Here we look for the biaxial strain in the (001) plane at which the Fermi velocity of PtBi2 (I4/mmm) equals 8.08 ×10⁵ m/s, within 0.04 ×10⁵ m/s, based on LDA calculations in GPAW. Before these calculations, all structures had been relaxed with PBE+D3(BJ). Runs are available only at the following settings: -1, 0, +1 and +2 %.

The first calculation is done at 0 % and comes out at 7.80 ×10⁵ m/s. That is too low. One run does not show which way to go, so a second run follows at -1 %. It gives 8.05 ×10⁵ m/s. This is close enough to 8.08 ×10⁵ m/s, so no further runs are needed.